For ZnSe (zinc blende), the aim is a basal-plane lattice thermal conductivity at 300 K of 19.66 W/(m K) within 0.04 W/(m K), reached by varying the strain along [001] under uniaxial stress. The runs use PBEsol in VASP. Calculations are available only at the settings -2, -1, +1 and +2 %.

Starting at −2 %, the calculation returns 19.72 W/(m K). The value from the first run, made at the end of the available range, is too high. The search accordingly moves to the settings that remain on one side, beginning with −1 %, which gives 19.63 W/(m K). This satisfies the tolerance, which concludes the search. Between the calculated points, the exact target of 19.66 W/(m K) corresponds to roughly −1.33 %.